We screen 12 crystals that contain tin for a band gap of 2.347 eV, with a tolerance of 0.100 eV. Each calculation uses SCAN in VASP and treats a single candidate. The crystal structures were relaxed beforehand with PBEsol.

We list the candidates together with their known mean atomic masses.

| candidate | mean atomic mass (u) |
|---|---|
| HfGeSn4N8 (Pm) | 59.86 |
| La8Sn5Pb (I-4) | 136.57 |
| TiCuSn (P6_3mc) | 76.71 |
| BaSn2PbO6 (P4/mmm) | 67.79 |
| Si4Sn (R3m) | 46.21 |
| Si2GeSnO8 (P-1) | 31.29 |
| HfSnO4 (Pmmn) | 60.20 |
| GeSn4C5 (R3m) | 60.75 |
| WSnO5 (Pmn2_1) | 54.65 |
| SiGe2SnO8 (Cmm2) | 35.00 |
| Si5SnC6 (P3m1) | 27.60 |
| Ti2MnSnO6 (R3) | 36.54 |

Earlier results for crystals that contain tin show that a higher mean atomic mass mostly goes with a smaller band gap. This trend guides the choice of candidates.

We compute La8Sn5Pb first and obtain 0.000 eV. The result is too low. We therefore pick a crystal with a lower mean atomic mass: TiCuSn, at 76.71 u. It gives 0.000 eV. The result undershoots. A lower mean atomic mass should help, so we take Si2GeSnO8 (31.29 u). It returns 3.128 eV. The last two results define a straight line. It meets the target at a mean atomic mass of roughly 42.63 u. We take Si4Sn (46.21 u), the nearest candidate left, and obtain 0.231 eV. Fitting a straight line to the last two results gives a mean atomic mass of about 35.31 u. Of the candidates left, SiGe2SnO8 lies closest with 35.00 u. The calculation returns 2.361 eV. The target, 2.347 eV, is thus met by this crystal. In total the search took five runs.